For Ga4InAs5 (R3m), the volume per atom depends on the pressure. The aim is a volume per atom of 23.903 Å³, within 0.200 Å³. We calculate it with GFN1-xTB in tblite 0.8.0. Only the settings 0, 2, 4 and 8 GPa can be computed. Values between them are not available.

We begin at 0 GPa. The result is 24.253 Å³. So far the result is too high. It is known that pressure lowers the volume per atom. The search therefore moves to 2 GPa. The value there is 23.490 Å³. Neither 0 GPa nor 2 GPa gives a result within the tolerance, although the target of 23.903 Å³ lies between them. No other setting lies in between. The closest result is 24.253 Å³, from 0 GPa. A straight line between the two points meets the target near 0.9 GPa.